Question: which of 11 crystals of three elements has a minimum direct gap of 3.588 eV, within 0.200 eV? The minimum direct gap is calculated for one candidate at a time, with PBEsol in FLEUR. Relaxation of the structures was done separately, with r2SCAN, before the runs listed here.

Listed below is the mean atomic mass of every candidate, known in advance.

| candidate | structure | mean atomic mass (u) |
|---|---|---|
| Ga2AsP | R3m | 61 |
| ZnCd2Te3 | P3m1 | 112 |
| Pb4Te3Se | P4/mmm | 161 |
| MgHfO3 | R-3 | 50 |
| Al2Si2O7 | Fd-3m | 20 |
| YNiBi | half-Heusler | 119 |
| LiInS2 | I-42d | 46 |
| W3MoO12 | I4mm | 52 |
| NaMgSb | P4/nmm | 56 |
| MgCdS2 | P-4m2 | 50 |
| CaZrO3 | cubic perovskite | 36 |

Earlier results for crystals of three elements show that those with a higher mean atomic mass mostly have a smaller minimum direct gap. This guides the choice.

Starting with W3MoO12, the minimum direct gap comes out at 0.358 eV.

To bring the value up, CaZrO3 is chosen (mean atomic mass 36 u, lower). Result: 3.567 eV.

Match found. The search ends with this crystal.